Selection by Young's modulus within crystals that contain oxygen

Among 12 crystals that contain oxygen, a crystal is sought whose Young's modulus lies within 6.0 GPa of 211.2 GPa. The Young's modulus is obtained candidate by candidate from SevenNet-0 calculations in SevenNet 0.13.0.

For each candidate, the formation energy has been determined in earlier calculations. These values are as follows.

| candidate | structure | formation energy (eV/atom) |
|---|---|---|
| AlIn3O6 | R-3 | -1.895 |
| ScAlIn2O6 | P-6m2 | -2.413 |
| Ti2CO6 | C222 | -2.383 |
| HfTi2NbO8 | Cmm2 | -3.028 |
| NbSi2BiO8 | I-4m2 | -2.291 |
| Na5Li3HfO6 | R3 | -1.943 |
| Ag2HgSiTe2SeO | Cm | -0.428 |
| Al3BiO6 | C2 | -2.509 |
| YTaSi2O8 | I-4 | -2.922 |
| KBiO2 | R-3m | -1.356 |
| MgHfZnSnO6 | R3 | -2.390 |
| ZrHfTiGeO8 | P2 | -2.870 |

The choice among the candidates draws on earlier results for crystals that contain oxygen, in which those with a higher formation energy mostly have a lower Young's modulus.

The first candidate is NbSi2BiO8, whose Young's modulus comes out as 146.8 GPa. The last result is too low, so a crystal with a lower formation energy was taken next: HfTi2NbO8, with a formation energy of -3.028 eV/atom. It gave 212.6 GPa. The result matches the target of 211.2 GPa, so this is the crystal that was looked for.